# Searching crystals of space group R-3m for a given Young's modulus

The task is to pick from 8 crystals of space group R-3m the one whose Young's modulus comes within 2.0 GPa of 47.6 GPa. Calculations with PBE+D3(BJ) in the unnamed code are run for one candidate at a time. We start from what earlier calculations have already established, namely the mean nearest-neighbour distance of each candidate, given in the table that follows.

| candidate | mean nearest-neighbour distance (Å) |
|---|---|
| Bi2Te2O | 2.8212 |
| V2Mo2O11 | 1.7736 |
| Nb2Mo2O11 | 1.8117 |
| Bi2S3 | 2.7777 |
| ZnCl2 | 2.4691 |
| Bi2Te2Se | 3.0570 |
| MnPbI4 | 3.0652 |
| Bi2Te2S | 3.0103 |

Earlier results for crystals of space group R-3m show that mean nearest-neighbour distance and Young's modulus mostly move in opposite directions, so that a larger mean nearest-neighbour distance tends to go with a smaller value of Young's modulus. We use this to guide the choice among the candidates.

We start with Bi2S3, for which the calculation gives 58.7 GPa.

Since the result is too high, we choose MnPbI4, whose mean nearest-neighbour distance of 3.0652 Å is larger. The calculation gives 21.4 GPa.

A straight line through the last two results puts the target at a mean nearest-neighbour distance of about 2.8633 Å. Of the candidates left, Bi2Te2O comes nearest with 2.8212 Å, and it gives 48.9 GPa.

The result meets the condition, so this is the crystal sought, found after three runs.